Screening crystals that contain oxygen for a given mean nearest-neighbour distance

The question here is which of 14 crystals that contain oxygen has a mean nearest-neighbour distance of 2.5736 Å, within 0.0200 Å. The mean nearest-neighbour distance was calculated with CHGNet 0.3.0+D3(BJ) in the chgnet package, for one candidate at a time. Before the search, the mean atomic mass of each candidate was already available. It is listed below.

\begin{tabular}{lrr}
\hline
candidate & structure & mean atomic mass (u) \\
\hline
TaNbO5 & Pmm2 & 50.6 \\
Zn2SiSnO6 & R3 & 37.4 \\
Ga2CdSnO6 & P-3m1 & 46.7 \\
HfTi2GeO8 & P2 & 39.6 \\
SiO2 & Fd-3m & 20.0 \\
Li2BeSiO4 & Pc & 14.4 \\
SiO2 & Pbcn & 20.0 \\
GeO2 & I4\_1/amd & 34.9 \\
Mg2ZnO3 & Immm & 27.0 \\
Ta2O5 & Cmmm & 63.1 \\
ScCuW2O8 & P2 & 50.3 \\
Ca2ScPO6 & I4/m & 25.2 \\
CaH2O2 & P-3m1 & 14.8 \\
BiClO & P4/nmm & 86.8 \\
\hline
\end{tabular}

The choice is guided by earlier results for crystals that contain oxygen: those with a higher mean atomic mass mostly also have a larger mean nearest-neighbour distance. A first calculation for GeO2 gives 1.8787 Å. Since the result is too low, we moved to a higher mean atomic mass and calculated BiClO (86.8 u), obtaining 2.5762 Å. This crystal therefore meets the requirement, and no further candidates need to be calculated.